We look for a crystal with a formation energy of -2.982 eV/atom, within 0.090 eV/atom, among 10 crystals of four elements. Each candidate is calculated separately with SevenNet-l3i5+D3(BJ), using SevenNet.

The table below gives the known mean atomic mass of every candidate.

| candidate | structure | mean atomic mass (u) |
|---|---|---|
| Si2GeSnO8 | C2 | 31 |
| Sc2AlGaO6 | Cm | 28 |
| Ga6TeSe2S3 | Cm | 67 |
| In6TeSe2S3 | Cm | 89 |
| HfTiPb2O6 | Pmm2 | 74 |
| WMoSe2S2 | Pm | 84 |
| MgTaNbO6 | P-42_1m | 44 |
| ScAlGa2N4 | P-42m | 33 |
| Al6TeSe2S3 | Cm | 45 |
| BiSb3Te4Se2 | Cm | 124 |

Previous work on crystals of four elements indicates that a higher mean atomic mass usually accompanies a higher formation energy. This relation helps decide which candidate to try next.

The first calculation, for Al6TeSe2S3, yields a formation energy of -0.707 eV/atom. Since the last result is too high, Sc2AlGaO6 is chosen next for its lower mean atomic mass of 28 u. The calculation gives -2.965 eV/atom. Its result matches the target of -2.982 eV/atom within the tolerance, so the search stops after two runs with this crystal.